Which thickness of a film with (110) faces yields a minimum direct gap of 0.903 eV (within 0.008 eV) for Ca3BN3 (P4/mmm)? We answer with PBE calculations in VASP. Runs are possible at 5.1, 7.6, 10.1 and 12.6 Å, and at no other setting.

We start at 7.6 Å and obtain 0.871 eV. The value is too low. A single run cannot show the direction, so a second run at 12.6 Å follows and gives 0.738 eV.

The direction is wrong. At 5.1 Å, on the other side, we obtain 0.906 eV. We accept this result, since it falls within the tolerance around the target 0.903 eV. The search ends after three runs.

The table lists every run described above, in the order in which we make them.

```
thickness (Å)  minimum direct gap (eV)
7.6                              0.871
12.6                             0.738
5.1                              0.906
```